Which of the 12 crystals that contain calcium reaches a maximum zone-centre phonon frequency without LO shift of 317 cm⁻¹, within 30 cm⁻¹? The candidates are calculated in turn with SevenNet-0, using SevenNet 0.13.0. Values of the volume per atom from earlier calculations are available for all candidates and are listed below.

```
candidate   structure  volume per atom (Å³)
SrCaZr2O6       I-42m                13.969
CaInAsSe          R3m                32.919
CaNb2Pb3O9      P-3m1                15.447
Ca2InAgO4      P4/mmm                17.584
CaLi4CdSn2       R-3m                20.545
CaSc2HfO6      P4/mmm                12.606
Ca2SbF         P4/mmm                25.477
Ca2ZnCl2O2     I4/mmm                16.794
Ca2LaSiP         P4mm                32.679
CaHfO2F2          R3m                12.472
Na2CaSiO4       I-42m                13.025
CaLuAl4Ge4       P2/m                21.137
```

Among crystals that contain calcium, a larger volume per atom has mostly been found together with a lower maximum zone-centre phonon frequency without LO shift in earlier results. The search makes use of this.

The search opens with CaHfO2F2. Its maximum zone-centre phonon frequency without LO shift is 652 cm⁻¹. Too high. We move to a larger volume per atom and take CaLi4CdSn2, whose volume per atom is 20.545 Å³. The result is 313 cm⁻¹. This agrees with the target of 317 cm⁻¹ within the tolerance, which identifies the crystal sought after two runs.